**Which biaxial strain in the (001) plane gives SrCd4Ir (Pmma) the wanted density**

I looked for the biaxial strain in the (001) plane that brings the density of SrCd4Ir (Pmma) to 8.40 g/cm³, within 0.02 g/cm³, using PET-MAD-S 1.6 in UPET and trying one setting after another. I should add that I can only run the calculations at -1.5, 0, +1.5 and +3 % and at nothing in between.

The first setting was 0 %, with a result of 8.50 g/cm³.

Since the value was too high and stretching a crystal usually lowers its density, the sensible next step was +3 %. It gave 8.28 g/cm³.

On a straight line through the previous two points the target falls at about +1.4 %. Taking the nearest setting, +1.5 %, gave 8.39 g/cm³.

Since this lies within the tolerance, the search was complete after three runs.